This search looked among 13 crystals that contain zinc for one with an effective electron mass of 0.399 mₑ, within 0.010 mₑ, calculating one candidate after another with PBE in GPAW. The crystal structures had been relaxed with PBEsol beforehand. The table below lists the band gap of each candidate, taken from earlier calculations.

| candidate | band gap (eV) |
|---|---|
| Zn4Be2TeSe3S2 (Cm) | 1.47 |
| ZnS (wurtzite) | 2.29 |
| Zn4TeSeS2 (Pmm2) | 1.22 |
| Zn2CdTeS2 (P3m1) | 0.36 |
| MgZnAl4O8 (F-43m) | 4.52 |
| MgZn2CdTe4 (Pm) | 1.29 |
| MnZnCd2Te4 (Cm) | 0.63 |
| ZnAl2GeN4 (Pm) | 1.57 |
| Zn3HgSe4 (Pm) | 0.57 |
| MgZnAl3GaO8 (R3m) | 3.99 |
| Zn4Te3Se (P-43m) | 1.14 |
| HfZnO3 (R3c) | 3.66 |
| Mg3Zn2CdSe3S3 (P31m) | 1.83 |

Earlier results for crystals that contain zinc showed that those with a larger band gap mostly had a larger effective electron mass. This guided the choice of candidates. For Zn4Be2TeSe3S2, the first candidate, the effective electron mass came out as 0.174 mₑ. Since the value fell short of the target, ZnS, with its larger band gap of 2.29 eV, was taken next, giving 0.182 mₑ. Being too low, the result pointed to a larger band gap. HfZnO3 (3.66 eV) was calculated next and gave 0.400 mₑ. The crystal sought had been found, after three runs.